### A wanted Fermi velocity among crystals with the fluorite structure: work so far

My aim is a crystal among 15 crystals with the fluorite structure with a Fermi velocity of 3.2 ×10⁵ m/s, give or take 0.3 ×10⁵ m/s. I run rSCAN calculations in GPAW 26.7.0 for one candidate after another. Earlier calculations already provide the mean nearest-neighbour distance of each candidate. I list these values here.

```
candidate  mean nearest-neighbour distance (Å)
GeSn2                                   2.9969
RhSn2                                   2.7516
PdSn2                                   2.8071
IrSn2                                   2.7548
NiSi2                                   2.3340
HfH2                                    2.0365
TiH2                                    1.9051
LaH2                                    2.4519
ZrH2                                    2.0726
AuSn2                                   2.9171
CoSi2                                   2.3055
RuSi2                                   2.4440
ZrSe2                                   2.8465
PtSn2                                   2.8085
IrSi2                                   2.4612
```

I used a trend from earlier results for crystals with the fluorite structure. Those with a larger mean nearest-neighbour distance mostly also have a higher Fermi velocity.

The first candidate is PdSn2, with a Fermi velocity of 10.2 ×10⁵ m/s.

Above target, so the next candidate is HfH2, with a smaller mean nearest-neighbour distance of 2.0365 Å. It gives 2.9 ×10⁵ m/s.

This is the crystal I was looking for, so the search ends after two runs.